The biaxial strain in the (0001) plane at which FeCo3S8 (R-3) attains a given density

Calculations with PBE in Quantum ESPRESSO 7.5 serve to find the biaxial strain in the (0001) plane at which the density of FeCo3S8 (R-3) equals 4.881 g/cm³ within 0.010 g/cm³. Runs could be performed at -2, -1, 0, +1 and +2 % and at no other settings.

The initial run at 0 % yields 4.946 g/cm³. The value so far is too high. Since stretching a crystal usually lowers its density, the next setting is +1 %, which gives 4.881 g/cm³. The search thus ends after two runs, the target of 4.881 g/cm³ being met within the tolerance.